**Finding the biaxial strain in the (0001) plane at which WMoTe4 (P-6m2) reaches a wanted mean nearest-neighbour distance**

Using VASP 6.6.1 with rev-vdW-DF2, we search for the biaxial strain in the (0001) plane at which the mean nearest-neighbour distance of WMoTe4 (P-6m2) equals 2.7556 Å, allowing 0.0020 Å. Runs can be performed at -3, -1.5, 0, +1.5 and +3 %, but not at any intermediate setting.

At 0 %, the first result is 2.7340 Å. The result so far is too low. Since stretching a crystal usually moves its atoms apart, we move to +3 %, which gives 2.7546 Å. This matches the target of 2.7556 Å within the tolerance, so the search ends.